For Sr2BBrN2 (R-3m), which biaxial strain in the (0001) plane gives a birefringence of 0.099 within 0.001? Calculations with PBEsol in VASP decide. Given: calculations can be carried out at -3, -2, -1 and 0 % and at no intermediate or further setting.

First run, at 0 %: 0.088.

The starting setting was at one end of the range, and it fell short. Hence only settings on the opposite side are left, and -2 % is tried next, giving 0.099.

The target is 0.099, and this result is within the tolerance. Total: two runs.